## Search among films that contain oxygen for a given ionisation energy

Task: find which of 12 films that contain oxygen has an ionisation energy of 6.709 eV, within 0.200 eV. The ionisation energy is calculated for one candidate at a time with r2SCAN in VASP 6.6.1.

Each candidate's mean nearest-neighbour distance, as obtained in earlier calculations, is given here.

| candidate | crystal structure | film | mean nearest-neighbour distance (Å) |
|---|---|---|---|
| SiO2(110) | rutile | 14.8 Å | 1.74 |
| NaNiO2(100) | C2/m | 5.0 Å | 1.92 |
| ZrHfO4(001) | P-42_1m | 6.4 Å | 1.95 |
| HfMoN2O2(001) | C2/m | 13.0 Å | 1.88 |
| ZrO2(001) | P2_1/c | 7.8 Å | 2.00 |
| BaO(001) | rock salt | 11.0 Å | 2.58 |
| Li2SiO3(110) | Cmc2_1 | 4.6 Å | 1.67 |
| ZnCdO2(010) | Cm | 5.1 Å | 1.97 |
| SiGeO4(001) | P-42_1m | 5.6 Å | 1.68 |
| GaSiO3(10-11) | P-31m | 10.1 Å | 1.76 |
| Cs2O(11-20) | R-3m | 4.1 Å | 2.65 |
| TiGeO4(100) | P-42_1m | 9.1 Å | 1.85 |

Among films that contain oxygen, earlier results show that a larger mean nearest-neighbour distance mostly goes with a lower ionisation energy. This guides the choice of candidates.

1. The first candidate is SiGeO4(001), with an ionisation energy of 8.385 eV.
2. Next, with a larger mean nearest-neighbour distance: ZrHfO4(001) (1.95 Å), giving 6.522 eV.

The crystal therefore meets the target 6.709 eV, which completes the search.